**Tuning the volume per atom of ScAlCu2O4 (C2/m) by strain along [010] under uniaxial stress**

This search aimed to find the strain along [010] under uniaxial stress that brings the volume per atom of ScAlCu2O4 (C2/m) to 11.342 Å³, within 0.007 Å³. All runs used r2SCAN in VASP 6.6.1. Runs were only possible at -1, -0.5, 0, +0.5 and +1 %.

Starting at 0 %, we obtained 11.375 Å³.
Because stretching a crystal usually gives it more volume and the last result was too high, the next setting followed directly: −0.5 %. Its run gave 11.340 Å³.
The value was within the tolerance, so we stopped after two runs.
Interpolating between the runs put the exact value of 11.342 Å³ at about −0.471 %.